Looking among films with (110) faces for one with the wanted surface energy

Among 13 films with (110) faces, I looked for one with a surface energy of 0.68 J/m² to within 0.09 J/m². The calculations were done with rev-vdW-DF2 in CP2K, one candidate at a time.

Earlier calculations give the mean nearest-neighbour distance for every candidate, as follows:

| candidate | crystal structure | film | mean nearest-neighbour distance (Å) |
|---|---|---|---|
| HfPdBi(110) | I4mm | 9.6 Å | 2.8083 |
| ZnTe(110) | zinc blende | 4.3 Å | 2.6086 |
| TiNbGa2(110) | Pmmm | 9.1 Å | 2.7392 |
| HfTiN2(110) | P4/mmm | 6.6 Å | 2.1324 |
| CaCl2(110) | fluorite | 7.0 Å | 2.8344 |
| YSc2In2N5(110) | C2/m | 9.4 Å | 2.1562 |
| Ti2AlCu(110) | Pmmm | 9.2 Å | 2.6480 |
| Hf2CN(110) | P4/mmm | 9.1 Å | 2.2065 |
| InP(110) | rock salt | 3.9 Å | 2.5740 |
| W(110) | bcc | 11.2 Å | 2.6947 |
| WSiGe(110) | I4mm | 4.6 Å | 2.5263 |
| MgO(110) | rock salt | 7.4 Å | 2.0716 |
| CaHg(110) | CsCl type | 7.9 Å | 3.2214 |

Among films with (110) faces, a larger mean nearest-neighbour distance has mostly gone with a lower surface energy in earlier results. That helped decide which candidate to try.

The first calculation, for Ti2AlCu(110), gave 1.93 J/m². The result lies above the target. The next candidate was CaHg(110), with a larger mean nearest-neighbour distance of 3.2214 Å, and it gave 0.73 J/m². Since that is close enough to 0.68 J/m², this crystal is the one the search was meant to find, and the search ends after two runs.